The task is to find which of 11 crystals that contain cobalt has a density of 14.83 g/cm³, to within 0.30 g/cm³. Calculations with LDA in SIESTA 5.4.2 give the density of one candidate at a time.

We already know the mean atomic mass of every candidate and list it below.

```
candidate,mean atomic mass (u)
Co3Cu3W2 (Amm2),91.89
CoNi (P4/nmm),58.81
Al2CoPt (Heusler),76.99
TiCo2Mo (Cmmm),65.42
MnBe2Co (Heusler),32.97
Al2CoCu (P4/mmm),44.11
Co2Ir (CdI2 type),103.36
Co2RuSi6 (Immm),43.05
YCoCuP2 (I-4m2),54.67
CoAs (NiAs type),66.93
CoNiOsSi6 (Imm2),52.93
```

Earlier results for crystals that contain cobalt show that those with a higher mean atomic mass mostly have a higher density, and this guides the choice of the next candidate.

1. The search starts with CoNiOsSi6, whose density comes out at 6.59 g/cm³.
2. To raise the result, the next candidate is Co3Cu3W2, whose mean atomic mass of 91.89 u is higher. It gives 13.26 g/cm³.
3. The linear estimate from the two latest results points to a mean atomic mass near 101.06 u. The closest remaining candidate is Co2Ir, at 103.36 u, which yields 14.86 g/cm³.

This crystal fits the target of 14.83 g/cm³, and the search concludes after three runs in total.